This part of the report searches for the biaxial strain in the (110) plane that gives Mg2ZnCdSe4 (P4/mmm) a mean nearest-neighbour distance of 2.714 Å, within 0.003 Å, based on calculations with r2SCAN in the unnamed plane-wave code. Only the settings -2.25, -1.5, -0.75 and 0 % were available for the runs.

The first run, at 0 %, gives 2.751 Å. It is known that stretching a crystal usually moves its atoms apart. As the current value was too high, this pointed towards −1.5 %, and that run returned 2.714 Å. As this falls within the allowed deviation from 2.714 Å, the search stopped here, having taken two runs in total.